## Finding the right thickness of a film with (010) faces for a target work function in TiSi (Pnma)

Using PBE in VASP 6.6.1, I looked for the thickness of a film with (010) faces at which the work function of TiSi (Pnma) equals 4.267 eV to within 0.020 eV. The settings available to me were limited to 3.6, 5.5, 7.3 and 9.1 Å.

At 7.3 Å, the result is 3.948 eV. The result is too low, and I do not yet know which way to turn. At 9.1 Å, I get 3.908 eV. Since that went the wrong way, I switched to 5.5 Å on the other side, which gives 4.127 eV. I moved the right way but fell short, so next came 3.6 Å, which gives 4.276 eV. Since this is within the tolerance, there was no need for another run.